Target: a band gap of 2.7 eV, within 0.1 eV. Candidates: 11 crystals that contain arsenic. Each is calculated with LDA in FLEUR MaX-R8.1, one at a time. The geometries used here come from a prior PBEsol relaxation.

The table below gives the known mean atomic mass for each candidate.

```
candidate	structure	mean atomic mass (u)
Ta2As3	Pnma	117
AlAs	rock salt	51
TaAsO4	Cmmm	53
AlIn2Sb2As	I-4m2	96
Ga4SbAsP2	Pmm2	67
AlIn2AsP2	I-4m2	66
Al2AsP	P3m1	40
Ga3AlAs4	P3m1	67
B6As	R-3m	20
GaIn3As4	P-43m	89
Al3GaAs2P2	P3m1	45
```

For crystals that contain arsenic, a higher mean atomic mass mostly goes with a smaller band gap. The choice of candidate follows this.

The first candidate is GaIn3As4. Its band gap comes out at 0.0 eV. The value is below the target, so we pick a lower mean atomic mass. Al2AsP has 40 u and gives 1.6 eV. The result falls short of the target. We move to B6As, with a lower mean atomic mass of 20 u, and get 2.6 eV. This is the crystal sought. The search ends after three runs.